## Finding a target density of states near the Fermi level among crystals of space group R-3m that contain magnesium

This section looks for a density of states near the Fermi level of 0.37 states/eV per atom, within 0.02 states/eV per atom, among 10 crystals of space group R-3m that contain magnesium. We compute the density of states near the Fermi level of each candidate separately, with PBEsol in SIESTA.

The table below gives the mean nearest-neighbour distance of every candidate. These values come from earlier calculations.

```
candidate,mean nearest-neighbour distance (Å)
Mg2Ni3N,2.3083
Mg2Ni3P,2.4106
Mg4TlSb,2.8647
MgPtO2,1.9467
MgTi,2.8951
MgZrBi2,3.0046
Mg,3.1608
MgPdO2,2.1470
Mg2Ni3B,2.3142
MgSiP2,2.4902
```

The choice follows a trend seen in earlier results for crystals of space group R-3m that contain magnesium. Those with a larger mean nearest-neighbour distance mostly have a lower density of states near the Fermi level. The search begins with MgZrBi2, which gives a density of states near the Fermi level of 0.42 states/eV per atom. Too high. The next candidate should have a larger mean nearest-neighbour distance. Mg, at 3.1608 Å, gives 0.38 states/eV per atom. This crystal meets the target of 0.37 states/eV per atom. No more candidates need testing.